Target: a change in volume per atom of 4.20 %, within 0.20 %, among 12 point defects in crystals that contain tin. Each candidate is calculated separately with GFN1-xTB in tblite. From earlier calculations, the distance to the site's neighbours of each candidate is already known:

\begin{tabular}{lrrr}
\hline
candidate & crystal structure & defect & mean distance to neighbours (Å) \\
\hline
Si5Ge6Sn & P3m1 & B-doped, cell of 36 atoms & 2.21 \\
Si5Ge7Sn2 & R3m & Al-doped, cell of 42 atoms & 2.50 \\
Si3Ge4Sn & Cm & 8.33\% Ga & 2.54 \\
Si6SnC & R3m & Sb-doped, cell of 32 atoms & 2.72 \\
Si5Ge2Sn5 & Pmm2 & As-doped, cell of 24 atoms & 2.56 \\
Si3Ge5Sn3C & P3m1 & P-doped, cell of 36 atoms & 2.44 \\
Ge3Sn & P3m1 & 12.5\% In & 2.66 \\
Si7Ge6Sn & R3m & P-doped, cell of 42 atoms & 2.51 \\
Si3Ge5Sn2 & C2 & 20\% C & 2.08 \\
Ge11Sn5 & Pmm2 & Ga-doped, cell of 32 atoms & 2.55 \\
Ge5Sn3 & Pmc2\_1 & 5\% As & 2.60 \\
Si4Sn & I-4m2 & 6.25\% Co & 2.32 \\
\hline
\end{tabular}

The choice leans on earlier results for point defects in crystals that contain tin, where a larger distance to the site's neighbours has mostly meant a larger change in volume per atom.

B-doped Si5Ge6Sn goes first and comes out at -2.46 %.

Too low. Going to a larger distance to the site's neighbours, I picked Al-doped Si5Ge7Sn2 (2.50 Å), which gives 0.23 %.

The result is below the target, so the next candidate should have a larger distance to the site's neighbours. Ge3Sn with 12.5% In has 2.66 Å and comes out at -0.85 %.

Against the rule of thumb, Ge3Sn with 12.5% In moved away from the target. Distance to the site's neighbours is a guide, not the whole story. We are below the target, so we move to a larger distance to the site's neighbours and take Sb-doped Si6SnC (2.72 Å). The result is 4.14 %.

That is the one. Finished after four runs.